Which of 12 crystals of space group I-4m2 has an effective electron mass of 0.26 mₑ, within 0.02 mₑ? To answer this, we calculated the effective electron mass of the candidates one at a time, with r2SCAN in the unnamed plane-wave code.

The table below lists the band gap of the candidates, taken from calculations carried out earlier.

```
candidate	band gap (eV)
Al2CuAsSe2	1.1
Ca2CrWO8	3.1
Al2CuAsS2	1.3
Li2LuInO4	3.2
MgZn2Hg2Te5	0.7
Hf2SiSnO8	4.2
MgZn4Te5	1.9
MgHg4S5	0.4
Al2CuAsTe2	1.2
Cd5TeSe2S2	0.9
Al2In3P5	1.7
Y2ScInN4	1.2
```

Within crystals of space group I-4m2, earlier results show the band gap and the effective electron mass rising together for the most part, with a larger band gap mostly meaning a larger effective electron mass, and this informed the order of the search.

The search opened with Al2CuAsS2, which gave 0.33 mₑ. The result was too high. We therefore chose a candidate with a smaller band gap, Al2CuAsTe2 with 1.2 eV, and obtained 0.25 mₑ. That matches the target of 0.26 mₑ, and the search was complete.